Pressure required for a given volume per atom in ZnSe (zinc blende)

At what pressure does the volume per atom of ZnSe (zinc blende) come to 20.99 Å³, within 0.10 Å³? Calculations with LDA in the unnamed code answer this. The runs are restricted to -2, -1, 0, 0.9, 2.1, 4.5, 9, 15, 22.5 and 30 GPa.

At 0 GPa the result is 21.57 Å³. With the current value too high, the search moves to 2.1 GPa, because pressure lowers the volume per atom. This setting gives 20.98 Å³. This meets the target of 20.99 Å³: at 2.1 GPa the value is 20.98 Å³, after two runs. Interpolation between the runs places the exact value of 20.99 Å³ at about 2.064 GPa.